The task is to find which of 11 crystals of four elements has a volume per atom of 26.579 Å³, within 0.600 Å³. For this, the volume per atom of one candidate after another is calculated with AM05, using SIESTA. The mean atomic mass of each candidate is already known and is listed in the following table.

| candidate | structure | mean atomic mass (u) |
|---|---|---|
| BaHf2PbO6 | Amm2 | 80 |
| ScAlB2N4 | Pm | 19 |
| ZrHf2SiO8 | Pmmm | 50 |
| Y2Sc2InN5 | R3m | 45 |
| ZnHgPbSe3 | P3m1 | 118 |
| SrCuBiS3 | Cmcm | 76 |
| TaNbRuW | F-43m | 140 |
| Ba2ZrHfO6 | P4/mmm | 64 |
| LiTi4CuS8 | F-43m | 37 |
| Al2In3BAs6 | Cm | 72 |
| GePb2Se2S | Immm | 113 |

In earlier results for crystals of four elements, crystals with a higher mean atomic mass mostly showed a larger volume per atom. Candidates are therefore picked with this trend in mind.

The calculation is first made for SrCuBiS3, giving 22.324 Å³. The result lies below the target. For this reason GePb2Se2S is taken next, as its mean atomic mass is higher (113 u). A value of 26.217 Å³ is obtained. The crystal that was sought has thus been found.